This search targets a volume per atom of 31.402 Å³, within 0.400 Å³, for Cd3HgTe4 (P-43m), varying the pressure. All runs use PBEsol in CP2K. Calculations are available only at the following settings: 0, 2, 4 and 8 GPa.

Starting at 0 GPa, the calculation returns 34.995 Å³. It is known that pressure lowers the volume per atom. As the value was too high, the search moved to 4 GPa, and the result was 32.304 Å³.

The direction was correct but the step too small. Continuing to 8 GPa gives 30.460 Å³. The search ends without a match. The settings 4 GPa and 8 GPa are adjacent, and their results bracket the target of 31.402 Å³, yet both fall outside the tolerance. The closest result, 32.304 Å³, belongs to 4 GPa. A straight line between the two results meets the target at approximately 6.0 GPa.